# Matching a target band gap within a set of crystals that contain gallium

This page tracks a search through 10 crystals that contain gallium for a band gap of 0.70 eV within 0.09 eV, with each candidate calculated separately in SIESTA at the BLYP level. Before these calculations, all structures were relaxed with PBEsol. We already have the mean atomic mass for all candidates, and it is listed here.

| candidate | mean atomic mass (u) |
|---|---|
| GaAlAs2 (P-4m2) | 62 |
| GaInSe2 (I222) | 86 |
| Al2GaInO6 (P-6m2) | 33 |
| ScGaCuO4 (R3m) | 35 |
| AlGa3In2N6 (Cm) | 46 |
| GaInBi2O6 (P-6m2) | 70 |
| Ga3InAs2P2 (Pmm2) | 67 |
| GaIn5As5P (P3m1) | 87 |
| Ga5AsP2N2 (I-4m2) | 51 |
| MgScGaO4 (R3m) | 29 |

The choice is guided by a pattern seen in earlier results for crystals that contain gallium: a higher mean atomic mass mostly comes with a smaller band gap.

A first calculation for GaInSe2 gives a band gap of 0.00 eV.

Because the result is too low, we choose Ga3InAs2P2 next, whose mean atomic mass of 67 u is lower. Its value is 0.66 eV.

This crystal meets the tolerance, and the search closes after two runs.